### Finding a target minimum direct gap among crystals of two elements

You wanted to know which of the 9 crystals of two elements has a minimum direct gap of 6.18 eV, within 0.20 eV. Since the minimum direct gap has to be calculated for one candidate at a time, I ran them one after another with G0W0@LDA in ABINIT. The crystal structures themselves had been relaxed beforehand with LDA.

I started from the known mean atomic mass of each candidate, listed in the table below.

```
candidate    structure  mean atomic mass (u)
HfO2          fluorite                    70
Rb2Te         P6_3/mmc                   100
BP         zinc blende                    21
SnC        zinc blende                    65
AlAs       zinc blende                    51
MgO           wurtzite                    20
AlSb       zinc blende                    74
AlN           wurtzite                    20
SiO2            rutile                    20
```

For crystals of two elements, earlier results show the mean atomic mass and minimum direct gap mostly move in opposite directions: where the mean atomic mass is higher, the minimum direct gap is mostly smaller. That guided the choice.

For AlSb, the first one I calculated, the result was 2.20 eV. This was too low, which called for a lower mean atomic mass. I chose BP at 21 u, and the result was 4.32 eV. Since the result was below the target, I moved to MgO, with a lower mean atomic mass of 20 u, and got 6.26 eV. That matches 6.18 eV, so this crystal is the one the search was after.